Using r2SCAN in VASP, I calculated the substitution energy for one candidate at a time, to find which of 12 germanium-doped crystals reaches 2.037 eV within 0.090 eV. The following table gives the change in volume per atom of the candidates, taken from earlier calculations.

\begin{tabular}{lrrr}
\hline
candidate & crystal structure & defect & change in volume (\%) \\
\hline
Zr6AlSn & Pm-3 & Ge-doped, cell of 32 atoms & -0.5 \\
AlPd & CsCl type & Ge-doped, cell of 32 atoms & 0.4 \\
InN & zinc blende & Ge-doped, cell of 32 atoms & 4.1 \\
RuSi & P2\_13 & Ge-doped, cell of 32 atoms & 0.6 \\
InTe & rock salt & Ge-doped, cell of 32 atoms & -0.7 \\
Al2GaSb3 & I-4m2 & Ge-doped, cell of 30 atoms & -1.5 \\
In6SbAs5 & P3m1 & Ge-doped, cell of 36 atoms & -0.3 \\
AlInAs2 & P-4m2 & Ge-doped, cell of 32 atoms & 1.0 \\
CuBS2 & I-42d & Ge-doped, cell of 32 atoms & 4.9 \\
Pb6SeS5 & P2/m & Ge-doped, cell of 24 atoms & -0.5 \\
CaZn2P2 & P-3m1 & Ge-doped, cell of 30 atoms & 0.7 \\
HfTiN2 & Pmmn & Ge-doped, cell of 32 atoms & 1.3 \\
\hline
\end{tabular}

To choose the next candidate, I relied on earlier results for germanium-doped crystals: those with a larger change in volume per atom mostly show a higher substitution energy. I began with Ge-doped RuSi, whose substitution energy came out as 0.859 eV. This value is too low. A larger change in volume per atom was called for, so I chose Ge-doped HfTiN2, at 1.3 %, which gave 5.872 eV. On a straight line through the two latest results, the target corresponds to a change in volume per atom of about 0.8 %. Among the remaining crystals, Ge-doped CaZn2P2 is closest at 0.7 %. It gave 1.854 eV. To bring the value up, the next crystal needed a larger change in volume per atom. I took Ge-doped AlInAs2, with 1.0 %, and the result was 2.081 eV. This is the crystal I was looking for, so the search ends here.